For V3Se4 (C2/m), we seek the biaxial strain in the (001) plane that yields a density of 5.969 g/cm³ to within 0.020 g/cm³, by means of PET-OMat-S calculations in UPET. No settings other than -1, 0, +1 and +2 % were included in the calculations.

A first run is performed at 0 % and gives 6.165 g/cm³. The result to date is too high. It is established that stretching a crystal usually lowers its density, so the search continues with +1 %, for which a value of 6.061 g/cm³ is obtained. The last two runs, joined by a straight line, indicate a setting of about +1.9 %. The nearest available choice is +2 %, returning 5.957 g/cm³. Agreement with 5.969 g/cm³ is thus achieved within the tolerance, concluding the search after three runs.

The runs are tabulated below in the order in which they were made.

| strain (%) | density (g/cm³) |
|---|---|
| 0 | 6.165 |
| 1 | 6.061 |
| 2 | 5.957 |